The aim is to find the biaxial strain in the (110) plane at which BaTiO3 (cubic perovskite) has a density of 5.79 g/cm³, to within 0.01 g/cm³. I use CHGNet 0.3.0 in the chgnet package. Runs are available at 0, +0.8, +1.6 and +2.4 % and at no other settings.

Run one, at +1.6 %: 5.77 g/cm³. So far the result is too low. Because stretching a crystal usually lowers its density, the next run used 0 %. It gives 5.89 g/cm³. Runs at 0 % and +1.6 % enclose the target, so I go to +0.8 %. It gives 5.83 g/cm³. I found no setting that works. The target of 5.79 g/cm³ lies between the results for +0.8 % and +1.6 %, which are neighbours in the list, yet both miss the tolerance. Closest: +1.6 %, with 5.77 g/cm³. Linear interpolation puts the target near +1.33 %.